Target: minimum direct gap of Na2Mg2CS (P4mm) equal to 0.82 eV, within 0.01 eV. The biaxial strain in the (001) plane needed is found from PBEsol calculations in FLEUR. Runs are possible only at the following settings: -1.5, -0.75, 0, +0.75 and +1.5 %.

The first run is made at 0 %. Result: 0.87 eV.

This is too high. The direction is not known from one run, so a second run is made at +1.5 %. It gives 0.82 eV. The result lies within the tolerance of the target, so the search was ended after two runs.